Which of 12 crystals of space group I-4m2 has a minimum direct gap of 3.874 eV, within 0.090 eV? We calculate the minimum direct gap for one candidate at a time, with vdW-DF-cx in SIESTA 5.4.2.

For each candidate, the mean nearest-neighbour distance comes from earlier calculations. They are listed here.

| candidate | mean nearest-neighbour distance (Å) |
|---|---|
| MgCd4Se5 | 2.6360 |
| AlGa2As3 | 2.4832 |
| Sc2H2C | 2.0229 |
| ZrBN2Cl | 1.8036 |
| Y2H2C | 2.2006 |
| Al3SbAs2 | 2.5295 |
| Y2AsPO8 | 1.7534 |
| SnBN2Cl | 1.8054 |
| Mg2Cd3O5 | 2.0995 |
| Al3As2P | 2.4399 |
| AlIn2N3 | 2.0526 |
| Cd2HgTe3 | 2.8433 |

Earlier results for crystals of space group I-4m2 show a pattern. Those with a larger mean nearest-neighbour distance mostly have a smaller minimum direct gap. This guides the choice of the next candidate.

The search begins with Mg2Cd3O5. The calculation gives 0.475 eV. That falls short. Next is Y2AsPO8, whose mean nearest-neighbour distance is smaller at 1.7534 Å. The calculation yields 3.897 eV. The result is within the tolerance of the target value. This crystal is the answer.